This workflow looks for the strain along [1-100] under uniaxial stress that brings the Fermi velocity of HfWC2 (R-3m) to 6.144 ×10⁵ m/s, with a tolerance of 0.010 ×10⁵ m/s. The calculations use PBE in VASP. The set of settings for which runs can be carried out is fixed to -2, -1, 0, +1 and +2 %.

At 0 %, the first calculation gives 6.052 ×10⁵ m/s. The value is too low. Since one run alone does not tell which direction raises it, a second run follows at +1 %, giving 5.991 ×10⁵ m/s. The last step went the wrong way, so the next run is at -1 %, on the other side. It gives 6.101 ×10⁵ m/s. From the last two runs, a linear estimate puts the target at about -1.8 %. The run is made at -2 %, the nearest available setting, and gives 6.148 ×10⁵ m/s. The search is complete after four runs, because this value is within the tolerance.